### Finding the strain along [0001] under uniaxial stress at which Nb2WCN2 (P3m1) reaches a wanted volume per atom

This search targets a volume per atom of 10.87 Å³ (within 0.01 Å³) for Nb2WCN2 (P3m1), varying the strain along [0001] under uniaxial stress. All runs use PBE in SIESTA. Runs can be performed at -1.6, -0.8, 0, +0.8 and +1.6 %, but not at any intermediate setting.

At -1.6 %, the first result is 10.76 Å³.

Given that stretching a crystal usually gives it more volume, we step from a result that is too low to -0.8 %. There we find 10.82 Å³.

The last two runs suggest, on a straight line, a setting of about -0.13 %. We use 0 % and get 10.87 Å³.

This matches the target of 10.87 Å³ within the tolerance, so the search ends.